The target is a density of states near the Fermi level of 0.542 states/eV per atom for CaMn2Sb2 (P-3m1), to within 0.003 states/eV per atom. The setting varied is biaxial strain in the (0001) plane, and each run uses r2SCAN in VASP. The geometries used here come from an earlier relaxation with PBEsol. Runs exist for 0, +1, +2 and +3 % only.

Starting at 0 % yields 0.679 states/eV per atom. Too high a value at the very first setting, which lies at one end of the range, leaves settings on one side only. Of these, +2 % is tried next and gives 0.552 states/eV per atom.

A further step in the same direction, to +3 %, returns 0.544 states/eV per atom. That result meets the target of 0.542 states/eV per atom within the tolerance, so no further runs are needed.